Among 9 films with (11-20) faces, we search for one with a surface energy of 1.2 J/m², within 0.1 J/m². Candidates are calculated one at a time with PET-MAD-S 1.6 in UPET. From earlier calculations, the candidates have the following mean nearest-neighbour distances.

```
candidate         crystal structure   film  mean nearest-neighbour distance (Å)
TiW2CN2(11-20)                P-6m2  7.2 Å                               2.0858
YAl2InN4(11-20)                 R3m  4.7 Å                               1.9244
ScCu2N2Cl(11-20)              P-6m2  4.8 Å                               1.9866
Cd2HgSeS2(11-20)               P3m1  6.4 Å                               2.5135
KSr2AsI2(11-20)               P-6m2  9.0 Å                               3.1835
Si9C(11-20)                     R3m  5.5 Å                               2.1977
Al3CuAg(11-20)                 P3m1  8.4 Å                               2.5295
AlIn4As4P(11-20)                R3m  6.4 Å                               2.5433
ZnCdTe2(11-20)                  R3m  6.8 Å                               2.6547
```

Among films with (11-20) faces, a larger mean nearest-neighbour distance has mostly gone with a lower surface energy in earlier results. The search uses this as a guide.

The surface energy of KSr2AsI2(11-20), the first candidate, comes out as 0.4 J/m². Too low, so we move to a smaller mean nearest-neighbour distance: AlIn4As4P(11-20), with 2.5433 Å, gives 0.7 J/m². Since the value falls short of the target, Si9C(11-20) follows, with a smaller mean nearest-neighbour distance (2.1977 Å) and a result of 1.3 J/m². With the target of 1.2 J/m² met within tolerance, this crystal ends the search. In total, three runs were made.